For SiGeO4 (Cc), the question is which biaxial strain in the (001) plane brings the volume per atom to 15.69 Å³ within 0.03 Å³. Calculations with PBE in VASP were used to find out. Only a fixed set of settings was available for the calculations, namely -2.4, -1.6, -0.8 and 0 %, so the answer has to be one of these.

A first run was made at 0 %, and the result is 16.15 Å³.

It is known that stretching a crystal usually gives it more volume. As the result up to this point was too high, this pointed towards -0.8 %, which gave 15.94 Å³.

The last two runs, joined by a straight line, point to about -1.75 %. At -1.6 %, the closest setting to that, the value is 15.71 Å³.

This is within the tolerance, so the search ended here.